## Locating the pressure that gives TiHgSbN (P3m1) a chosen volume per atom

This brief seeks the pressure that brings the volume per atom of TiHgSbN (P3m1) to 21.594 Å³ within 0.100 Å³, using CHGNet 0.3.0 in the chgnet package. Runs can be performed only at 0, 2, 4 and 6 GPa.

First run: 23.202 Å³ at 2 GPa. With the result too high and given that pressure lowers the volume per atom, the search moves to 4 GPa: 22.315 Å³.

The straight line through the two most recent runs meets the target at about 5.6 GPa. At 6 GPa, the nearest setting, the result is 21.607 Å³. That is close enough to 21.594 Å³, and the search finishes here.